Find the biaxial strain in the (110) plane that brings the density of TiN (rock salt) to 5.31 g/cm³ within 0.01 g/cm³. Calculations use MEAM in LAMMPS 22 Jul 2025. Only 0, +1, +2 and +3 % may be used as settings for the runs.

Run 1 at +2 %: 5.24 g/cm³. At present the value is too low. It is known that stretching a crystal usually lowers its density, so the search moves to +1 %. This gives 5.31 g/cm³. That is close enough to the target, so we stop here.